**Target substitution energy within selenium-doped crystals: candidate search**

Sought is the crystal among 14 selenium-doped crystals with a substitution energy of 4.123 eV, within 0.200 eV. The substitution energy is calculated one candidate at a time with PBEsol in the unnamed plane-wave code.

From previous calculations, the distance to the site's neighbours is available for each candidate. These values are given below.

\begin{tabular}{lrrr}
\hline
candidate & crystal structure & defect & mean distance to neighbours (Å) \\
\hline
CuCSN & R3m & Se-doped, cell of 32 atoms & 1.8150 \\
Bi2TeO2 & I4/mmm & Se-doped, cell of 25 atoms & 3.6808 \\
Ta2W2CN3 & P3m1 & Se-doped, cell of 32 atoms & 2.3777 \\
ZnO & rock salt & Se-doped, cell of 54 atoms & 2.3620 \\
Sr2CrClO4 & Pbcm & Se-doped, cell of 32 atoms & 3.4826 \\
MgTe & NiAs type & Se-doped, cell of 48 atoms & 2.8297 \\
Th3YP8 & Pm & Se-doped, cell of 24 atoms & 2.9807 \\
MgCN2 & R-3m & Se-doped, cell of 64 atoms & 1.7245 \\
In2SbP & R3m & Se-doped, cell of 28 atoms & 2.7361 \\
CdCu2SiS4 & Pmn2\_1 & Se-doped, cell of 32 atoms & 2.4246 \\
NbB & Cmcm & Se-doped, cell of 28 atoms & 2.2145 \\
Cu2ZnSnS4 & I-4 & Se-doped, cell of 32 atoms & 2.5856 \\
Pt3Te4 & R-3m & Se-doped, cell of 28 atoms & 2.5747 \\
Cs3RbI2Br2 & R-3m & Se-doped, cell of 32 atoms & 3.6883 \\
\hline
\end{tabular}

In choosing among the candidates, use is made of the observation that, for selenium-doped crystals, a larger distance to the site's neighbours mostly goes with a lower substitution energy.

Se-doped Cu2ZnSnS4 is calculated first, giving 3.099 eV.

The result is too low. Se-doped ZnO, whose distance to the site's neighbours is smaller at 2.3620 Å, follows and gives 4.044 eV.

The crystal sought is thus identified after two runs.